A search of crystals that contain zinc for a given formation energy

Which of 9 crystals that contain zinc has a formation energy of -0.89 eV/atom, within 0.05 eV/atom? To find out, the formation energy was calculated for one candidate after another with PBEsol in Quantum ESPRESSO 7.5. Values of the mean nearest-neighbour distance from earlier calculations are available for all the candidates and are listed in the table.

| candidate | mean nearest-neighbour distance (Å) |
|---|---|
| MgTaZnRe (F-43m) | 2.728 |
| TiZnPd2 (P4/mmm) | 2.673 |
| Mg3ZnSe4 (P4/mmm) | 2.672 |
| Zn4TeSe3 (Cm) | 2.455 |
| MgZn3O4 (Cm) | 1.967 |
| MgZnCd2O4 (P-4m2) | 2.035 |
| Ti2ZnPt (P4/mmm) | 2.699 |
| Zn3Cd2SeS4 (R3m) | 2.390 |
| CaZnW2O8 (P2) | 1.893 |

Previous results indicate that, for crystals that contain zinc, those with a larger mean nearest-neighbour distance tend to have a higher formation energy as well. I used this to select the candidates.

For the first candidate, Ti2ZnPt, the formation energy is -0.54 eV/atom. Since the result is too high, I moved to Zn4TeSe3, whose mean nearest-neighbour distance is smaller at 2.455 Å, and this gives -0.57 eV/atom. As this is too high, a crystal with a smaller mean nearest-neighbour distance was needed, and Zn3Cd2SeS4, at 2.390 Å, gives -0.68 eV/atom. The value is above the target, so the next candidate has a smaller mean nearest-neighbour distance. This is MgZnCd2O4 (2.035 Å), which gives -1.51 eV/atom. The search therefore ended without a match. On the basis of the results so far and the rule guiding the search, the crystal being sought should have a mean nearest-neighbour distance between 2.035 Å and 2.390 Å, yet none of the untried candidates falls within that range. The closest result was that of Zn3Cd2SeS4, at -0.68 eV/atom.